# Finding the biaxial strain in its plane that gives CrGeTe3 (single layer) a desired ionisation energy

For CrGeTe3 (single layer), we searched for the biaxial strain in its plane that brings the ionisation energy to 5.500 eV, allowing a deviation of 0.020 eV, using HSE06 as implemented in VASP. Before the calculations reported here, each structure was relaxed with PBE. Runs are available at 0, +1.2, +2.4 and +3.6 % and at no other settings.

Our first calculation was done at 0 %. It yields 5.333 eV. Because the first run was already at a limit of the range and came out too low, the remaining choices all fall on one side. +1.2 % was next in line and produced 5.491 eV. That result lies within the tolerance, and no further runs were needed. The search took two runs in total.